We wish to know the pressure at which the band gap of CS2 (rutile) comes to 4.307 eV, give or take 0.100 eV. Calculations with evGW0@r2SCAN, carried out in VASP, will settle the question. All geometries were taken from earlier relaxations with HSE06+D3. Only the settings 0, 2, 4 and 6 GPa can be computed. Intermediate values are not available.

A first calculation at 2 GPa yields 5.002 eV. We are above the target, but with only one point we cannot say which way to move. A run at 0 GPa gives 6.416 eV.

The last step went the wrong way, so the next run is on the other side, at 6 GPa. It gives 3.726 eV. The straight line through the last pair of points crosses the target at about 4.7 GPa, so the next run is at 4 GPa, the nearest setting. It yields 4.261 eV. This meets the target of 4.307 eV within the tolerance, and the search ends after four runs.